# The maximum zone-centre phonon frequency without LO shift across crystals that contain hafnium: finding a match

In this exercise we look among 13 crystals that contain hafnium for one with a maximum zone-centre phonon frequency without LO shift of 633.0 cm⁻¹, within 20.0 cm⁻¹. The maximum zone-centre phonon frequency without LO shift is calculated for one candidate at a time with MACE-MPA-0 in MACE.

The following table shows the mean nearest-neighbour distance for each candidate, as obtained in earlier calculations.

| candidate | structure | mean nearest-neighbour distance (Å) |
|---|---|---|
| HfV2Si3C6 | P31m | 1.9166 |
| Hf3Co3Si2Ge | P-6 | 2.5176 |
| HfWCN | P3m1 | 2.1979 |
| HfCd2SnO6 | R3 | 2.1062 |
| ZrHf2Pb3O9 | Cmm2 | 2.1512 |
| HfVO4 | P2_1/c | 1.9667 |
| Ba3HfTi2O9 | Cm | 2.1250 |
| HfPtSe2S2 | Imm2 | 2.4934 |
| HfWN | Cmmm | 2.1289 |
| LuHf2TaO8 | I-4 | 2.0103 |
| HfTi2C3 | I4/mmm | 2.1511 |
| Hf3Nb2 | P3m1 | 3.0007 |
| Hf6GaPb | Pm-3 | 2.8145 |

For crystals that contain hafnium, earlier results suggest that a larger mean nearest-neighbour distance mostly goes with a lower maximum zone-centre phonon frequency without LO shift. This trend helps us decide which candidate to try next. We start with LuHf2TaO8, whose maximum zone-centre phonon frequency without LO shift comes out as 783.1 cm⁻¹. Too high. A crystal with a larger mean nearest-neighbour distance should bring us closer, so we try HfWCN with 2.1979 Å, which gives 432.8 cm⁻¹. A straight line through the last two results puts the target at a mean nearest-neighbour distance of about 2.0907 Å. Of the candidates left, HfCd2SnO6 is closest, at 2.1062 Å. It gives 638.2 cm⁻¹. This crystal is therefore the one we were looking for, and the search ends here.